The question here is which pressure gives HfTi2CN2 (Immm) a mean nearest-neighbour distance of 2.133 Å, within 0.002 Å. I calculated it with PET-OMAD-S in UPET 0.3.1. Runs are possible at 0, 4, 8, 12 and 16 GPa and at no other settings.

First run: 0 GPa, result 2.155 Å. The result so far is too high. Since pressure usually brings the atoms closer together, I moved to 4 GPa, which gives 2.144 Å. A straight line through the last two runs reaches the target at about 8.0 GPa. The nearest setting available is 8 GPa, which gives 2.134 Å. That is close enough to 2.133 Å, so I ended the search here.

Here are all the runs described above, in the order I made them.

```
pressure (GPa)  mean nearest-neighbour distance (Å)
0                                             2.155
4                                             2.144
8                                             2.134
```